Using GPAW with PBEsol, we calculate the volume per atom of 11 crystals that contain strontium, one at a time, until one reaches 19.964 Å³ within 0.700 Å³. The candidates and their known mean atomic mass are as follows.

```
candidate  structure  mean atomic mass (u)
Na2Sr2CS         P-6                  44.2
BaSrNb2O6      Fm-3m                  50.7
Sr2SbH        P4/mmm                  74.5
Sr2LaBiO6     P4/mmm                  61.9
SrZrN2          R-3m                  51.7
Sr2ZnMoO6      Fm-3m                  43.3
BaSrHgAs2       P3m1                 115.1
Ba3SrSi8         R32                  60.4
SrCu2As2      I4/mmm                  72.9
BaSrTa2O6       Amm2                  68.3
Sr2ScVO6        I4/m                  36.7
```

We are guided by a trend from earlier results for crystals that contain strontium: a higher mean atomic mass mostly comes with a larger volume per atom.

Starting with Sr2SbH, we obtain a volume per atom of 29.215 Å³.

The value is above the target. The next candidate should have a lower mean atomic mass. Sr2ZnMoO6 has 43.3 u, and it gives 12.330 Å³.

A linear estimate from the last two points suggests a mean atomic mass near 57.4 u. Of those left, Ba3SrSi8, at 60.4 u, comes closest and yields 24.353 Å³.

Fitting a straight line to the last two results gives a mean atomic mass near 54.2 u. Running SrZrN2, at 51.7 u, yields 14.232 Å³.

The search closes here with no crystal found. Based on the results and the search rule, the wanted crystal should have a mean atomic mass between 51.7 u and 60.4 u. No remaining candidate lies there, and the nearest value came from Ba3SrSi8, with 24.353 Å³.